Which of 11 films that contain oxygen has an ionisation energy of 6.95 eV, within 0.10 eV? To find out, we calculate the ionisation energy for one candidate after another with PBEsol in the unnamed code. For each candidate, the band gap is known from earlier work, and the table below summarises it.

```
candidate        crystal structure    film  band gap (eV)
Li2SO4(001)                 P2_1/c   7.9 Å          5.825
GdNbO4(101)                 I4_1/a   4.7 Å          2.856
ZrSO(101)                   P4/nmm   9.3 Å          1.257
NbBiO4(110)                 Cmc2_1   3.8 Å          3.015
InBiO3(11-20)                  R3c  11.7 Å          2.133
YGaO3(001)                    C2/m  12.0 Å          1.849
MgTaNbO6(100)              P-42_1m   4.7 Å          3.090
TiWO4(100)                    Imm2   4.0 Å          0.410
Si2N2O(010)                 Cmc2_1  11.0 Å          3.139
Y2O3(0001)                   P-3m1  11.6 Å          4.196
ScIn2Cu3O6(010)               C2/m   9.8 Å          0.703
```

Since earlier results for films that contain oxygen show that those with a larger band gap mostly have a higher ionisation energy, we let the band gap guide which candidate comes next. For ZrSO(101), the first candidate, the calculation yields 5.30 eV. Below target. The next choice is MgTaNbO6(100), with a larger band gap of 3.090 eV. Its result is 7.99 eV. The linear estimate from the last two results is a band gap of about 2.381 eV, so we take InBiO3(11-20), whose band gap of 2.133 eV is nearest among those left. It gives 5.91 eV. A linear estimate based on the last two results points to a band gap of about 2.611 eV. Among the candidates still open, GdNbO4(101) (2.856 eV) is nearest, giving 5.21 eV. Contrary to the rule of thumb, GdNbO4(101) takes us further from the target, which shows that the band gap alone does not decide the outcome. We carry on from here. Because the result is too low, we choose NbBiO4(110) next, whose band gap of 3.015 eV is larger. Its value is 6.91 eV. This is the crystal we were looking for, so the search ends here, after five runs.